Among 11 crystals of space group R3m, we want one whose Debye temperature comes to 260.43 K, within 4.00 K. Calculations run one candidate at a time with r2SCAN in VASP.

The table below lists the volume per atom for each candidate, taken from earlier calculations.

| candidate | volume per atom (Å³) |
|---|---|
| CsClO3 | 19.4 |
| KClO3 | 15.9 |
| AlHgSbSe | 29.4 |
| ScSbO3 | 14.9 |
| MgSe | 26.2 |
| RbClO3 | 17.1 |
| MgCd3Se2S2 | 26.4 |
| GaCdAsSe | 25.5 |
| GaInAs2 | 25.6 |
| HgCdSe2 | 29.3 |
| Al3GaBiAs3 | 25.0 |

Past results for crystals of space group R3m point the way: a larger volume per atom has mostly come with a lower Debye temperature, and the choice follows from that. To start, we calculate ScSbO3 and get 374.05 K. The result is too high, so the next volume per atom should be larger. Al3GaBiAs3 has 25.0 Å³. It gives 311.52 K. Being too high, this points towards a larger volume per atom. The candidate AlHgSbSe, with a volume per atom of 29.4 Å³, gives 211.67 K. Drawing a straight line through the last two points, the target should sit at a volume per atom near 27.3 Å³. The closest remaining candidate is MgCd3Se2S2 at 26.4 Å³, which gives 215.31 K. Too low a value calls for a smaller volume per atom. The candidate GaCdAsSe, with 25.5 Å³, is calculated next and gives 258.26 K. With that, the crystal we were after is found, after five runs.